## Search over biaxial strain in the (001) plane for the wanted density of GaInS3 (C2/m)

This part of the work searches over biaxial strain in the (001) plane for GaInS3 (C2/m) until its density matches 4.38 g/cm³ to within 0.01 g/cm³, using PET-OMAD-S calculations in UPET. Only -0.5, 0, +0.5 and +1 % are open to us as settings for the runs.

We started at +1 % and got 4.28 g/cm³.

So far the result is too low. Since stretching a crystal usually lowers its density, we moved to 0 % next, and that gave 4.35 g/cm³.

A linear estimate from the last two runs points to about −0.43 %. The nearest available setting is −0.5 %, and it gives 4.38 g/cm³.

This is close enough to the target of 4.38 g/cm³, and we stop after three runs.

The runs above are summed up in the table that follows, in the order we ran them.

```
strain (%)	density (g/cm³)
1	4.28
0	4.35
-0.5	4.38
```